A search of crystals of space group R3m by maximum zone-centre phonon frequency without LO shift

Which of 11 crystals of space group R3m has a maximum zone-centre phonon frequency without LO shift of 228.0 cm⁻¹, within 30.0 cm⁻¹? To find out, I calculated the maximum zone-centre phonon frequency without LO shift for one candidate at a time. I used PBEsol in SIESTA.

Earlier calculations provide the volume per atom of all candidates. These values are listed below.

| candidate | volume per atom (Å³) |
|---|---|
| Si3Sn | 23.60 |
| NiAgPBr | 17.59 |
| ZnSiN2 | 10.52 |
| NaSeCN | 21.54 |
| GaBP2 | 15.90 |
| Ga2AsP | 21.75 |
| In2SbAs | 31.73 |
| In2AsP | 27.26 |
| Si3Ge | 20.92 |
| Al2AsP | 21.96 |
| MgZn4SeS4 | 21.03 |

We use a trend to guide the search. For crystals of space group R3m, earlier results link a larger volume per atom to a lower maximum zone-centre phonon frequency without LO shift in most cases.

The first crystal to be calculated is NiAgPBr. It gives 426.1 cm⁻¹. The value lies above the target. A crystal with a larger volume per atom is therefore next. This is Si3Ge, at 20.92 Å³. The result is 499.1 cm⁻¹. With Si3Ge, the search moved in the wrong direction. This goes against the rule of thumb. Other things besides the volume per atom must matter. The next step follows. Since the value is too high, the search moves to a larger volume per atom. The next candidate is Al2AsP, with 21.96 Å³. It gives 421.9 cm⁻¹. Since the value is too high, the search moves to a larger volume per atom. The next candidate is In2AsP, with 27.26 Å³. It gives 303.9 cm⁻¹. I drew a straight line through the last two results. It meets the target at a volume per atom of roughly 30.67 Å³. In2SbAs is nearest to this, with 31.73 Å³, and gives 207.8 cm⁻¹. In2SbAs gives 207.8 cm⁻¹, which is close enough to 228.0 cm⁻¹. The whole search used five runs.